Question: which of the 13 crystals of space group R3m has an elastic constant C11 of 365.8 GPa, within 20.0 GPa? I calculate the elastic constant C11 with r2SCAN in the unnamed plane-wave code, one candidate at a time. Earlier calculations give the following mean nearest-neighbour distance for the candidates:

```
candidate	mean nearest-neighbour distance (Å)
HfVMoC2	2.1272
Hg2TeSe	2.7186
Be3CdSeS3	2.1800
HgZnTe2	2.6995
Zn2TeSe	2.5037
GeTe	2.8144
Pb4TeSe3	3.0071
ZnSiN2	1.7735
Cd2TeSe	2.7029
CdTe	2.8392
TaNbMoC2	2.1586
InBSbP	2.1995
GaIn3As2P2	2.5074
```

Among crystals of space group R3m, a larger mean nearest-neighbour distance has mostly gone with a lower elastic constant C11 in earlier results, so I let the mean nearest-neighbour distance guide my choice. I begin with Pb4TeSe3 and get 68.2 GPa. Below target, so I go to InBSbP, with a smaller mean nearest-neighbour distance of 2.1995 Å, and get 144.1 GPa. Too low, so next a crystal with a smaller mean nearest-neighbour distance: ZnSiN2, at 1.7735 Å. It gives 353.6 GPa. This crystal meets the target of 365.8 GPa, and the search is over.